This search asks which pressure gives Hf3GeO8 (Pmm2) a band gap of 3.83 eV, to within 0.02 eV. Each step is an HSE06@PBE calculation in GPAW 26.7.0. All calculations start from crystal structures that PBEsol has already relaxed. Only the settings 0, 3, 6 and 12 GPa are available for calculation.

A first calculation at 0 GPa yields 3.64 eV. The search starts at an extreme setting, and the value there is too low. That leaves only one direction to go. Setting 3 GPa comes next and yields 3.71 eV.

A linear estimate from the last two results points to about 8.1 GPa. We run the closest setting, 6 GPa, and get 3.77 eV. That step helped but fell short, and the next run goes further, to 12 GPa, yielding 3.88 eV. The target of 3.83 eV lies between the results for 6 GPa and 12 GPa, two neighbouring settings, yet neither result falls within the tolerance. The closer one is 12 GPa, with 3.88 eV. A straight line between the two results reaches the target at about 9.3 GPa.